This search covers 12 crystals that contain tin. It looks for an effective electron mass of 0.252 mₑ, within 0.030 mₑ. Each run is an LDA calculation in VASP 6.6.1 for a single candidate.

Known values of the minimum direct gap from earlier calculations are listed for all candidates.

| candidate | minimum direct gap (eV) |
|---|---|
| Hf3GeSn4N8 (Pm) | 1.6 |
| Ca2ZrSnO6 (P4/mmm) | 3.8 |
| SrTiSnPbO6 (I-4) | 2.9 |
| MgSnBi2O6 (R3) | 3.2 |
| SiSnC3 (R3m) | 0.3 |
| Sn3N4 (P31c) | 0.5 |
| La2SnPbO6 (R3) | 2.7 |
| SnSiO4 (P-3m1) | 1.9 |
| HfPtSn (half-Heusler) | 1.9 |
| ZrSnPb2S2O4 (I4/m) | 1.0 |
| Mg2ZrSnO6 (P4/mmm) | 0.9 |
| CdSnO3 (C2/m) | 0.5 |

The choice of candidates relies on earlier results for crystals that contain tin. There, the effective electron mass mostly rises with the minimum direct gap. Those with a larger minimum direct gap mostly have a larger effective electron mass.

The first calculation is for MgSnBi2O6. The result is 0.853 mₑ. Too high. The next pick is Hf3GeSn4N8, whose minimum direct gap is smaller, at 1.6 eV. It gives 0.452 mₑ. The last two results define a straight line. It reaches the target near a minimum direct gap of 0.8 eV. Mg2ZrSnO6 is the nearest candidate left, at 0.9 eV. It gives 0.261 mₑ. The calculation for Mg2ZrSnO6 gives 0.261 mₑ. The target is met after three runs.